**Matching a set value of band gap in a screen of crystals that contain cadmium**

The aim was to identify, among 13 crystals that contain cadmium, a crystal whose band gap equals 2.60 eV to within 0.10 eV. Calculations at the PBE+U level were run with GPAW for one candidate at a time. Prior to these calculations, the structures were relaxed with PBEsol.

For all candidates, the mean atomic mass was known beforehand. The values are given below.

| candidate | structure | mean atomic mass (u) |
|---|---|---|
| Cd2GeSnO6 | R3 | 51.2 |
| Mg2Cd3Co3O8 | Pm | 43.2 |
| V2Cd2O7 | C2/m | 39.9 |
| V2ZnCdO7 | C2 | 35.6 |
| CaCd5O6 | P-62m | 58.2 |
| CdFeSO | R3m | 54.1 |
| Cd5CuO6 | P31m | 60.1 |
| CdNiO4 | Imma | 39.2 |
| Mg2Cd3Hg3O8 | Pm | 69.7 |
| CdCoO3 | P4/mmm | 43.9 |
| Cd5SnO6 | P31m | 64.7 |
| MgCd5O6 | P31m | 56.9 |
| CdFePb2O4 | Pmmm | 80.8 |

Since, for crystals that contain cadmium, a higher mean atomic mass has mostly been accompanied by a smaller band gap in earlier results, candidates are chosen with this in view.

CdFeSO was calculated first, yielding a band gap of 0.00 eV. A result below the target was obtained, so CdNiO4 was selected, having a lower mean atomic mass of 39.2 u. The calculation gave 0.30 eV. Since the last result was too low, a candidate with a lower mean atomic mass was taken. For V2ZnCdO7 (35.6 u), 2.60 eV was obtained. This crystal is therefore the one that was sought, and the search is ended.